## Choosing from crystals that contain chlorine by effective electron mass

Among 12 crystals that contain chlorine, the aim is one with an effective electron mass of 0.554 mₑ, within 0.090 mₑ. Candidates are calculated one after another with r2SCAN+rVV10 in the unnamed code.

Below is the band gap of each candidate, taken from earlier calculations.

\begin{tabular}{lr}
\hline
candidate & band gap (eV) \\
\hline
MnCrAl2Cl4O4 (Fmm2) & 0.51 \\
Sc2Cl3F3 (P-6m2) & 2.45 \\
Ca5Br8Cl2 (P4/n) & 4.82 \\
LiBiBr2Cl2 (Cmmm) & 2.99 \\
TiGaCl6 (R3) & 0.49 \\
TiCoCl6 (R3) & 1.20 \\
ScPbPCl2 (P-6m2) & 1.13 \\
Cs2SnCl6 (Fm-3m) & 3.06 \\
Rb3W2Cl9 (P6\_3/mmc) & 1.33 \\
Th2BrN2Cl (P2\_1/m) & 2.79 \\
K2BrCl (P4/mmm) & 5.35 \\
Rb3Cr2Cl9 (P6\_3/mmc) & 2.37 \\
\hline
\end{tabular}

In earlier results for crystals that contain chlorine, the effective electron mass was mostly smaller where the band gap was larger. I took this as the guide for the search.

1. The search begins with TiCoCl6, whose effective electron mass is 2.867 mₑ.
2. Too high. I moved to a larger band gap with Cs2SnCl6 (3.06 eV), which gives 0.538 mₑ.

So this crystal is the one that was wanted, and no further candidates need to be checked.